**Dependence of the density of TaGe2 (P6_222) on biaxial strain in the (0001) plane**

Aim: to find the biaxial strain in the (0001) plane at which the density of TaGe2 (P6_222) reaches 10.92 g/cm³, within 0.01 g/cm³. Method: CHGNet 0.3.0 calculations in the chgnet package. No setting other than 0, +0.75, +1.5 and +2.25 % can be used in the runs.

Run 1, at 0 %, gives 11.01 g/cm³. At this stage the result is too high, and stretching a crystal usually lowers its density. Setting +1.5 % is therefore run next. It gives 10.83 g/cm³. Estimate (straight line through the last two runs): about +0.75 %. Next run at +0.75 %, nearest available. Result: 10.92 g/cm³. The value is within the tolerance, which ends the search after three runs.

All calculations performed are summarised in the following table, in chronological order.

| strain (%) | density (g/cm³) |
|---|---|
| 0 | 11.01 |
| 1.5 | 10.83 |
| 0.75 | 10.92 |